We determine the biaxial strain in its plane at which the band gap of Sb2Te3 (single layer) reaches 0.57 eV to within 0.02 eV, using PBE calculations in FLEUR MaX-R8.1. Structural relaxation was carried out beforehand at the PBEsol level. No settings other than -3, -1.5, 0, +1.5 and +3 % were included in the calculations.

A first run is performed at -1.5 % and gives 0.81 eV. This exceeds the target, and a single run does not indicate the direction of change, so a second run is performed at +1.5 %, giving 0.58 eV. The target is reproduced within the tolerance, and the search terminates at this point.